## Share of Te replaced by Se as a handle on the electronic permittivity of BeTe (zinc blende)

Here's a search for the share of Te replaced by Se at which BeTe (zinc blende) has an electronic permittivity of 6.56 (tolerance 0.07). All runs are PBEsol, done in Quantum ESPRESSO. For reference, the setup only allows runs at 0, 25, 50, 75 and 100 %.

Starting at 0 %, the result is 7.61. Since the first run used an extreme setting and its value was too high, the search can only move one way from there. The next run, with 25 %, gave 7.31.

That was a step in the right direction but too small. At 50 %, further on, the result is 6.96. Going by a straight line through the previous two points, the target should be near 79 %. At 75 %, the nearest setting on offer, the result is 6.56. Good enough, as it's inside the tolerance, and the search ends there.

All of the runs mentioned so far are collected here, oldest first:

```
share replaced (%),electronic relative permittivity
0,7.61
25,7.31
50,6.96
75,6.56
```